The aim is to find the strain along [001] under uniaxial stress at which the volume per atom of AgMo (Cmmm) reaches 16.47 Å³, within 0.01 Å³. This is determined by calculations with PBE in ABINIT. The set of admissible settings is restricted to -1, 0, +1 and +2 %.

The first run, at 0 %, gives 16.49 Å³. At this stage the result is too high. It is known that stretching a crystal usually gives it more volume. The search therefore moves to -1 %, where the calculated value is 16.43 Å³. Since -1 % and 0 % are neighbours and their results fall on either side of 16.47 Å³ without meeting the tolerance, no further setting remains to be tried. Of the two, 0 % comes closest, with 16.49 Å³. Interpolating linearly gives an estimate of about -0.3 %.